### Setting the mean nearest-neighbour distance of Pb (fcc) by adjusting the share of Pb replaced by Ag

Problem: find the share of Pb replaced by Ag for which the mean nearest-neighbour distance of Pb (fcc) is 3.482 Å, within 0.030 Å. Method: calculations with PET-OMAD-S, carried out in UPET. Only the settings 0, 25, 50, 75 and 100 % are available for the runs, so the answer has to be one of these.

At 50 %, the first calculation gives 3.102 Å.

The value is below the target. With only one run, the direction is not yet known, so we try 0 % as well and obtain 3.490 Å.

The search is therefore complete after two runs, with the result within the tolerance.

The exact value of 3.482 Å would lie at about 1.0 %, by interpolation between the runs.